Worked example: the pressure at which InP (wurtzite) reaches a given band gap

Worked exercise: using PBE in VASP, determine the pressure for which the band gap of InP (wurtzite) equals 0.502 eV to within 0.007 eV. Only the settings 0, 0.5, 1 and 1.5 GPa can be computed. Intermediate values are not available.

Starting at 1.5 GPa, the result is 0.634 eV. The opening run, at an extreme setting, gave too high a value. That leaves settings on a single side. Next is 1 GPa, with a result of 0.591 eV. A straight line through the last two runs reaches the target at about -0.03 GPa. The nearest available setting is 0 GPa, which gives 0.502 eV. This is within the tolerance, so the search stops here.